Which of 11 crystals that contain titanium has a density of states near the Fermi level of 0.657 states/eV per atom, within a tolerance of 0.020 states/eV per atom? To answer this, the density of states near the Fermi level is computed for each candidate in turn with SCAN in VASP. Prior to these calculations, the structures were relaxed with LDA. The candidates and their known values of the mean atomic mass are presented in the following table.

\begin{tabular}{lrr}
\hline
candidate & structure & mean atomic mass (u) \\
\hline
TiTaCo6 & P4/mmm & 72.80 \\
TiWSi4 & F222 & 57.34 \\
HfTiN2 & P-6m2 & 63.59 \\
ZrTiSi4 & Amm2 & 41.91 \\
Ti3NbSi4 & Pmmm & 43.61 \\
HfTiRu2N2 & P4mm & 76.09 \\
TiTaN2 & P-6m2 & 64.21 \\
Ti2GeSnC2 & P3m1 & 51.85 \\
Ti3Ir3Si2Ge & P-62m & 94.34 \\
La2TiFeO6 & P4/mmm & 47.75 \\
TiRu2WN2 & P4mm & 76.98 \\
\hline
\end{tabular}

For crystals that contain titanium, the mean atomic mass and the density of states near the Fermi level have been found to rise together in most cases, which informs the selection of the next candidate.

The first calculation concerns ZrTiSi4 and yields a density of states near the Fermi level of 0.207 states/eV per atom. Because this value is below the target, the next calculation concerns TiTaCo6, whose mean atomic mass is higher, at 72.80 u. It returns 0.662 states/eV per atom. This crystal is therefore the one sought, and the search concludes.